At which share of W replaced by La does the lattice parameter a of WN (WC type) reach 3.01 Å, within 0.01 Å? Calculations with r2SCAN in the unnamed plane-wave code answer this. Calculations are available only at the following settings: 0, 5.56, 12.5 and 25 %.

The first run, at 0 %, gives 2.85 Å. The opening run took the outermost setting and fell short of the target. This leaves a single direction open. Moving to 12.5 % gives 2.93 Å. Drawing a straight line through the last two results puts the target near 25.0 %. At the nearest setting, 25 %, the result is 3.01 Å. That falls within the tolerance, which ends the search. It took three runs in total.